The task is to find, among 8 films with (001) faces, a crystal whose electron affinity is 5.947 eV to within 0.060 eV. Each candidate is calculated separately using VASP with PBE.

The table below gives the band gap of each candidate, as known from earlier calculations.

| candidate | crystal structure | film | band gap (eV) |
|---|---|---|---|
| SnF2(001) | P4_12_12 | 6.4 Å | 2.852 |
| SiGe2(001) | Cmcm | 16.4 Å, H-capped | 0.271 |
| GaInO3(001) | C2/m | 11.9 Å | 0.484 |
| PbF2(001) | Pnma | 3.9 Å | 4.359 |
| MgO(001) | rock salt | 12.7 Å | 3.603 |
| Si(001) | Ia-3 | 6.7 Å, H-capped | 0.739 |
| PbCO3(001) | Pnma | 17.1 Å | 3.241 |
| NbAlO4(001) | C2/m | 6.2 Å | 3.656 |

Earlier results for films with (001) faces show that those with a larger band gap mostly have a smaller electron affinity, and I used this to guide my choice.

1. First I calculated PbF2(001), and the electron affinity is 2.412 eV.
2. The value is too low. So the next pick is GaInO3(001), whose band gap is smaller, at 0.484 eV. It gives 5.989 eV.

With this result, I have found the crystal I was looking for, after two runs.